The density of LaYAl2O6 (R32) should reach 5.812 g/cm³, within 0.020 g/cm³. The biaxial strain in the (0001) plane needed for this is found from PET-OMAD-S calculations in UPET 0.3.1. Calculations are available only at the following settings: -2.4, -1.2, 0, +1.2 and +2.4 %.

At 0 %, the first run yields 5.928 g/cm³.
It is known that stretching a crystal usually lowers its density. As the value is too high, the search moves to +2.4 % and obtains 5.717 g/cm³.
By a linear estimate, the target lies at about +1.3 %. The next run uses the nearest available setting, +1.2 %, and gives 5.817 g/cm³.
This is within the tolerance, which ends the search after three runs.